This part records a search among 12 crystals that contain sulfur for a band gap of 1.17 eV, within 0.08 eV. Each candidate was calculated on its own with LDA in GPAW. The structures used here had already been relaxed with HSE06.

Here are the candidates with their mean atomic mass, which I had before the search.

| candidate | mean atomic mass (u) |
|---|---|
| CaCu2GeSe2S2 (C2) | 58 |
| AgGaS2 (I-42d) | 60 |
| PbS2 (Fd-3m) | 90 |
| Mg4Te3S (Cm) | 64 |
| CdAg2SnTe3S (Cm) | 108 |
| ScCuS2 (R-3m) | 43 |
| ZnS (P4_2/mnm) | 49 |
| ZnGa2CdCu2S6 (P1) | 53 |
| CdAg2SnTe3S (P1) | 108 |
| CuCSN (P6_3mc) | 30 |
| BeS (P4_2/mnm) | 21 |
| GaCd2AgS4 (I-42m) | 66 |

Among crystals that contain sulfur, the earlier calculations mostly pair a higher mean atomic mass with a smaller band gap. I applied this rule only to crystals that contain sulfur when choosing the next candidate.

1. I calculated BeS first. The result was 4.52 eV.
2. Too high. I picked PbS2 next, with a higher mean atomic mass of 90 u, and obtained 0.38 eV.
3. That is too low, so I moved to a crystal with a lower mean atomic mass: GaCd2AgS4, at 66 u. It gave 0.74 eV.
4. Following a straight line through the last two results leads to a mean atomic mass of about 37 u. I ran ScCuS2, the nearest remaining candidate at 43 u, and obtained 1.07 eV.
5. A straight line through the last two results puts the target at a mean atomic mass of about 36 u. Of the candidates left, CuCSN comes nearest with 30 u, and it gave 2.00 eV.

The search ended with no crystal found. From the rule I followed and the values collected so far, I expected the mean atomic mass of the wanted crystal to fall between 30 u and 43 u. No candidate left untried has a mean atomic mass in that interval. Of the crystals I did compute, ScCuS2 came closest, with 1.07 eV.